Search among crystals that contain lanthanum for a specified longitudinal speed of sound

A crystal with a longitudinal speed of sound of 4.75 km/s, within 0.10 km/s, was searched for among 13 crystals that contain lanthanum. To this end, the longitudinal speed of sound was computed with UPET, using PET-OMat-S, for one candidate at a time.

The table below summarizes the mean atomic mass of the candidates, which was known prior to the search.

```
candidate,mean atomic mass (u)
La2CuPd (P4/mmm),111.95
LaMg2Co9 (R-3m),59.83
LaPtBi (half-Heusler),180.99
La2ZnAg (P4/mmm),112.77
La2TiGaO6 (P4/mmm),49.14
La2Sn5Pb (Pmmm),134.82
LaBi3 (Cu3Au type),191.46
Ca3LaIn4 (I-4m2),89.80
La2Al3Fe (R-3m),69.10
LaVN2 (P4/mmm),54.47
La2TiVO6 (Fm-3m),47.26
La4C2N5 (C2/m),59.06
LaTl3 (Cu3Au type),188.01
```

Among crystals that contain lanthanum, a higher mean atomic mass has been found in earlier results to go mostly with a lower longitudinal speed of sound, and the selection was guided accordingly.

1. The search was started with LaPtBi, giving 3.41 km/s.
2. Since the value fell short of the target, La2ZnAg, with a lower mean atomic mass of 112.77 u, was calculated next, yielding 3.28 km/s.
3. The result for La2ZnAg moved away from the target, contrary to the rule of thumb, which indicates that the mean atomic mass is not the only factor. The search was nevertheless continued. Since the value fell short of the target, La4C2N5, with a lower mean atomic mass of 59.06 u, was calculated next, yielding 5.85 km/s.
4. A straight line through the last two results put the target at a mean atomic mass of about 82.05 u. Of the candidates left, Ca3LaIn4 came nearest, at 89.80 u, and gave 3.59 km/s.
5. According to a linear estimate, the target corresponded to a mean atomic mass of about 74.02 u. The next candidate was La2Al3Fe (69.10 u), which gave 4.76 km/s.

With this value, the crystal sought was found, and no further candidates were examined.